Which of 11 crystals that contain titanium has a formation energy of −0.7355 eV/atom, within 0.0900 eV/atom? We calculate the formation energy with SevenNet-0 in SevenNet 0.13.0, one candidate at a time. Earlier calculations give the mean nearest-neighbour distance of each candidate. Here they are.

| candidate | structure | mean nearest-neighbour distance (Å) |
|---|---|---|
| Ti2CoPtSi2 | P2_1/m | 2.42 |
| Ba3ZrTi2O9 | P4/mmm | 2.19 |
| ZrTiO4 | P2_1/c | 1.99 |
| TiSi2O6 | C2 | 1.65 |
| ScTiBi2O6 | R3 | 2.09 |
| TiAlO3 | R-3 | 1.90 |
| Ti2SnPbO6 | Fm-3m | 2.14 |
| ZrTi2N3 | I4/mmm | 2.12 |
| Ti2Ta2Co5Ni | P4/mmm | 2.52 |
| Ti2TaPd3Si3 | Amm2 | 2.53 |
| ZrHfTiPb3O9 | Cm | 2.09 |

Earlier results for crystals that contain titanium show that those with a larger mean nearest-neighbour distance mostly have a higher formation energy. We use this to guide the choice.

First up is ZrTiO4, with a formation energy of −3.1778 eV/atom.

The result is too low. We move to a larger mean nearest-neighbour distance and take Ti2TaPd3Si3 (2.53 Å). It gives −0.7886 eV/atom.

The search is over after two runs: this crystal is the one we were looking for.